For AlGa3SbAs3 (Pmm2), the share of As replaced by P is varied until the Young's modulus reaches 108.0 GPa, within 1.0 GPa. Each value comes from PBEsol in the unnamed code. Settings available for runs: 0, 33.3, 66.7 and 100 %. Intermediate values are not covered.

The search begins at 100 %, with a result of 111.3 GPa.

66.7 % is tried next and gives 106.0 GPa. It was the only direction left, because the first run used an extreme setting and its value was too high. Between 66.7 % and 100 % there is no further setting, and the target 108.0 GPa lies between their results. Neither is within the tolerance. The closest result is 106.0 GPa, from 66.7 %. Interpolating linearly, the target would be met at about 79 %.